For Sn2CO2 (single layer), the minimum direct gap depends on the biaxial strain in its plane. This search finds the biaxial strain in its plane that gives a minimum direct gap of 1.13 eV, within 0.01 eV. The calculations are done with r2SCAN in VASP. Only the settings 0, +1.5, +3 and +6 % are available for runs.

At 0 %, the first run gives 1.37 eV. An extreme setting was used first. Its result is too high. This leaves the settings on one side only. The workflow selects +3 % from them and obtains 1.27 eV. The last two results define a straight line. This line meets the target at about +7.2 %. The next run uses the nearest setting, +6 %, and gives 1.13 eV. The result is close enough to the target. The search finishes after three runs.